## Target surface energy among films with (10-10) faces

Which of 13 films with (10-10) faces has a surface energy of 2.0 J/m², to within 0.1 J/m²? Calculations with PBEsol in GPAW, one candidate at a time, answer this.

The mean nearest-neighbour distance of each candidate is already known from earlier calculations and is listed below.

| candidate | crystal structure | film | mean nearest-neighbour distance (Å) |
|---|---|---|---|
| KTlCl2(10-10) | P-3m1 | 15.0 Å | 3.03 |
| NbW2(10-10) | P-3m1 | 7.8 Å | 2.59 |
| VAlC2(10-10) | P6_3mc | 11.4 Å | 1.92 |
| GeTe(10-10) | NiAs type | 14.7 Å | 2.85 |
| FeGe(10-10) | P6/mmm | 7.1 Å | 2.39 |
| Pb6SeS5(10-10) | P-3m1 | 10.9 Å | 2.75 |
| BaTaS3(10-10) | P6_3/mmc | 17.6 Å | 2.63 |
| YGaPb(10-10) | P-62m | 6.6 Å | 2.87 |
| TaC(10-10) | P6_3mc | 11.8 Å | 2.04 |
| CoTe(10-10) | NiAs type | 10.0 Å | 2.51 |
| InAs(10-10) | wurtzite | 11.2 Å | 2.60 |
| ZnS(10-10) | P6_3mc | 10.9 Å | 2.24 |
| CuAu3Sn4(10-10) | P-3m1 | 11.1 Å | 2.69 |

The choice is guided by earlier results for films with (10-10) faces, in which candidates with a larger mean nearest-neighbour distance mostly have a lower surface energy.

A first calculation, for ZnS(10-10), yields a surface energy of 0.9 J/m². This is below the target, so we move to a crystal with a smaller mean nearest-neighbour distance, namely VAlC2(10-10) (1.92 Å), which gives 1.9 J/m². This is the crystal we were looking for, so the search ends here.